The question is at which share of Zn replaced by Mg the band gap of Zn4SeS3 (Pmm2) reaches 2.5 eV, within 0.1 eV. Calculations with PBEsol in GPAW with local orbitals answer it. Structures were not relaxed in this step. They had been relaxed beforehand with r2SCAN. Runs are possible only at the following settings: 0, 25, 50 and 75 %.

Run 1: 50 %. Result: 2.1 eV. This is below the target. A second point is needed to see the trend. It is taken at 25 % and gives 1.9 eV. The direction was wrong. A run at 75 % follows on the other side and gives 2.5 eV. This matches the target of 2.5 eV closely enough. The search ends.